### Finding the biaxial strain in the (001) plane that gives OsSbSe (P2_1/c) the wanted mean nearest-neighbour distance

At which biaxial strain in the (001) plane does the mean nearest-neighbour distance of OsSbSe (P2_1/c) reach 2.5283 Å, within 0.0010 Å? I ran PBEsol calculations in VASP 6.6.1 to find out. For this check, the available settings are 0, +0.8, +1.6 and +2.4 %, so the answer has to come from one of those.

First run at 0 %: 2.5058 Å. Stretching a crystal usually moves its atoms apart. Given that the value is too low, +0.8 % is the sensible next setting, and it gives 2.5189 Å. Drawing a straight line through the last two results puts the target near +1.37 %. I ran the nearest setting, +1.6 %, and got 2.5284 Å. Good enough. The search ends here, after three runs in total.